**Exercise: the biaxial strain in the (0001) plane that gives Si3N4 (P31c) a chosen band gap**

The band gap of Si3N4 (P31c) is to reach 4.519 eV, within 0.020 eV, by a suitable choice of biaxial strain in the (0001) plane. Calculations with PBEsol in VASP find it. A separate method, PBE, was used to relax the structures first. The available settings are limited to -1, -0.5, 0, +0.5 and +1 %.

Start at +0.5 %: the result is 4.418 eV.

One run below the target fixes no direction, so a second is made at -0.5 %, giving 4.611 eV.

By a straight line through the last two runs, the target lies at about -0.02 %. Running 0 %, the closest available, yields 4.515 eV.

This matches 4.519 eV within the tolerance, which ends the search.